Which of 10 crystals of space group I4/mmm that contain chlorine has a bulk modulus of 16 GPa, within 2 GPa? The bulk modulus is calculated with PET-OMAD-S in UPET, one candidate at a time. The table lists the mean nearest-neighbour distance of every candidate, as known from earlier calculations.

```
candidate    mean nearest-neighbour distance (Å)
K3BrCl2                                     3.13
K2Na3Cl5                                    2.81
CsK3I2Cl2                                   3.37
Cs2Cd2Br5Cl                                 2.92
Ba3In2Cl2O5                                 2.44
Ca4CCl4                                     2.69
Cd4CCl4                                     2.55
Cs3KI2Cl2                                   3.48
Pb4CCl4                                     2.79
Ag3BrCl2                                    2.70
```

For crystals of space group I4/mmm that contain chlorine, earlier results link a larger mean nearest-neighbour distance mostly to a lower bulk modulus. The next candidate is picked accordingly.

K2Na3Cl5 comes first and yields 21 GPa. The result is too high. Cs2Cd2Br5Cl, with the larger mean nearest-neighbour distance of 2.92 Å, follows and gives 30 GPa. Cs2Cd2Br5Cl moves away from the target, so mean nearest-neighbour distance is not the only factor. Continuing. To come down, the search turns to a larger mean nearest-neighbour distance: K3BrCl2 (mean nearest-neighbour distance 3.13 Å) yields 17 GPa. This crystal is therefore the answer, found after three runs.